### Matching a set minimum direct gap among crystals that contain aluminium

The question is which of 10 crystals that contain aluminium reaches a minimum direct gap of 2.33 eV, within 0.10 eV. Candidates are calculated one after another using PBEsol in Quantum ESPRESSO. Earlier calculations give the volume per atom of every candidate:

| candidate | structure | volume per atom (Å³) |
|---|---|---|
| Al2GaSb2P | Cm | 25.69 |
| Y3Sc2AlN6 | Cm | 12.33 |
| AlGa2BN4 | Pm | 9.68 |
| AlGaO3 | R-3 | 9.10 |
| Al2Ga3Sb3As2 | Imm2 | 26.25 |
| Al2Ga2Sb3P | P-4m2 | 26.52 |
| ScAl2InN4 | Pm | 12.55 |
| AlGaB2P4 | P-42m | 15.56 |
| AlB4N5 | R3m | 6.74 |
| AlGaIn2N4 | I-4 | 12.96 |

In crystals that contain aluminium, volume per atom is a useful guide, since earlier results mostly pair a larger volume per atom with a smaller minimum direct gap.

The search begins with AlB4N5, whose minimum direct gap is 3.79 eV. The value lies above the target. A larger volume per atom is called for, and AlGaIn2N4, at 12.96 Å³, gives 0.92 eV. Linear estimate from the last two results: a volume per atom of about 9.90 Å³. Next is AlGa2BN4 (9.68 Å³), the closest left, with 2.90 eV. That is too high, so the next candidate should have a larger volume per atom: ScAl2InN4, with 12.55 Å³, which gives 2.31 eV. Close enough to 2.33 eV, so this crystal is the one looked for.